**Locating a given surface energy among films that contain indium**

Calculations with PBEsol in the unnamed plane-wave code are used to find, among 8 films that contain indium, one whose surface energy equals 0.398 J/m² within 0.040 J/m². One candidate is calculated at a time. For reference, the mean nearest-neighbour distances of the candidates, taken from earlier calculations, are as follows.

```
candidate,crystal structure,film,mean nearest-neighbour distance (Å)
AlGaIn2Sb4(11-20),P3m1,11.2 Å,2.70
AlIn2Cu3O6(100),C2/m,5.1 Å,1.89
InAs(10-10),wurtzite,3.7 Å,2.60
GaIn2AsP2(010),Cc,12.3 Å,2.43
GaInAs2(11-20),P3m1,10.4 Å,2.50
In4AsP3(11-20),P3m1,4.2 Å,2.50
Sc2AlInN4(11-20),R-3m,6.3 Å,2.03
In6SbAs3P2(10-10),P31m,6.4 Å,2.57
```

For films that contain indium, earlier results indicate that mean nearest-neighbour distance and surface energy mostly move in opposite directions. Candidates with a larger mean nearest-neighbour distance are therefore expected to have a lower surface energy. The first calculation, for In4AsP3(11-20), yields 0.505 J/m². The value is above the target. Next comes a crystal with a larger mean nearest-neighbour distance: In6SbAs3P2(10-10), at 2.57 Å. Its result is 0.553 J/m². For In6SbAs3P2(10-10), the value departed from the target against expectation, which indicates that the mean nearest-neighbour distance is not the only relevant factor. As the result exceeds the target, the next candidate should have a larger mean nearest-neighbour distance. InAs(10-10), with 2.60 Å, yields 0.421 J/m². This crystal is the one that was sought, and the search ends here.